Selection of a crystal with a given formation energy from crystals that contain rhenium

The question is which of 9 crystals that contain rhenium has a formation energy of -0.09 eV/atom, within 0.02 eV/atom. The formation energy is calculated for one candidate at a time with rev-vdW-DF2 in VASP 6.6.1. Already available for all candidates is the mean atomic mass, as listed below.

```
candidate   structure  mean atomic mass (u)
ReMoTe4        P2_1/m                 132.1
CrReO6         P2_1/m                  41.8
ReSnS4          P-6m2                  72.2
TiReMo2Se8      P-6m2                  88.1
Re2W2Te7Se       P3m1                 142.7
ReSnSe4         P-3m1                 103.5
LiAgReI6           R3                 118.0
ReWS4           P-6m2                  83.0
ReMoTe2Se2       P3m1                 115.9
```

Among crystals that contain rhenium, a higher mean atomic mass has mostly been found together with a higher formation energy in earlier results. The choice of the next candidate was guided by this.

The search is started with TiReMo2Se8. Its formation energy is found to be -0.61 eV/atom. The value lies below the target, and a candidate with a higher mean atomic mass is taken: LiAgReI6 (118.0 u), which gives -0.56 eV/atom. Too low a value is found, so the search moves to a higher mean atomic mass. For Re2W2Te7Se, with 142.7 u, 0.04 eV/atom is obtained. The linear estimate from the last two results is a mean atomic mass of about 137.3 u. The remaining candidate nearest to that is ReMoTe4, at 132.1 u, and it gave -0.09 eV/atom. This crystal is therefore the one that was sought, and the search ends after four runs.